## Share of Se replaced by S needed for a chosen lattice parameter a in GaSe (single layer)

The lattice parameter a of GaSe (single layer) should come to 3.693 Å, give or take 0.009 Å. We vary the share of Se replaced by S and compute the lattice parameter a with PBE in GPAW 26.7.0. We can only run the calculations at 0, 25, 50, 75 and 100 %.

A first calculation at 25 % returns 3.778 Å. That is too high. We need a second point to see the trend and choose 0 %. The result is 3.822 Å. The linear estimate is about 73 %. We use 75 %, the nearest setting, and obtain 3.689 Å. The value is close enough. The search ends after three runs.

All runs described above are listed here in order.

| share replaced (%) | a (Å) |
|---|---|
| 25 | 3.778 |
| 0 | 3.822 |
| 75 | 3.689 |